The goal is a minimum direct gap of 0.894 eV, with a tolerance of 0.100 eV, among 8 crystals of space group Cm. We work through them one by one with PBEsol calculations in Quantum ESPRESSO. The mean atomic mass of every candidate is known in advance, so here it is.

| candidate | mean atomic mass (u) |
|---|---|
| AlGa2B3N6 | 24 |
| Ta2NbPO10 | 46 |
| Mg3HgO4 | 42 |
| Al3GaSe6 | 62 |
| Cd4Te3Se | 114 |
| GaPN2O | 29 |
| Mg6Te5Se | 72 |
| ScGaB2N4 | 24 |

The choice is guided by earlier results for crystals of space group Cm, in which a higher mean atomic mass mostly came with a smaller minimum direct gap. Let's begin with GaPN2O. Its minimum direct gap is 3.846 eV. Too high. We go to a higher mean atomic mass and take Cd4Te3Se, whose mean atomic mass is 114 u. That gives 0.388 eV. Since that's too low, we look for a lower mean atomic mass. For Mg6Te5Se the mean atomic mass is 72 u, and the result is 2.178 eV. Think of it as an interval on the number line, from 72 u to 114 u. That's where the mean atomic mass ought to be, given the results and the rule behind the search. Every untried candidate lies outside it. The nearest point we actually reached is Cd4Te3Se, at 0.388 eV, so the search ends there.